Task: find the biaxial strain in the (110) plane at which the density of GaN (zinc blende) reaches 5.93 g/cm³, within 0.01 g/cm³. Calculations with r2SCAN in the unnamed code answer this. At 0, +1, +2 and +3 % a run is possible, and at no other setting.

Run one: 0 %, giving 6.11 g/cm³. Current value: too high. It is known that stretching a crystal usually lowers its density. Accordingly, +1 % comes next and gives 6.02 g/cm³. The last two results, joined by a straight line, point to about +2.0 %. At +2 %, the closest setting, the value is 5.93 g/cm³. This lies within the tolerance. Done in three runs.